## A search for a target volume per atom of Al4Sb3As (Cmmm) by adjusting the pressure

Using PBEsol in VASP, we search for the pressure that gives Al4Sb3As (Cmmm) a volume per atom of 20.578 Å³, within 0.070 Å³. The choice is limited to 0, 2, 4 and 6 GPa, because runs were possible only at these settings.

At 6 GPa, the first calculation gives 19.134 Å³.

Up to this point the value was too low. It is known that pressure lowers the volume per atom, so the search moved to 2 GPa and obtained 20.050 Å³.

The last two runs give a linear estimate of about -0.3 GPa. The nearest setting to this is 0 GPa, where the result is 20.607 Å³.

This is within the tolerance, so the search ended after three runs.